For AlGaO3 (Cm), we look for the biaxial strain in the (100) plane that gives a minimum direct gap of 3.16 eV, accepting a deviation of 0.01 eV. The runs are done with VASP at the PBE level. Keep in mind that calculations are possible at -2, -1, 0, +1 and +2 % and at no other settings.

The first run, at 0 %, gives 3.11 eV. Too low. To learn the direction, we make a second run at -1 %, which yields 3.16 eV. The target is reached within the tolerance after two runs, and the search is complete.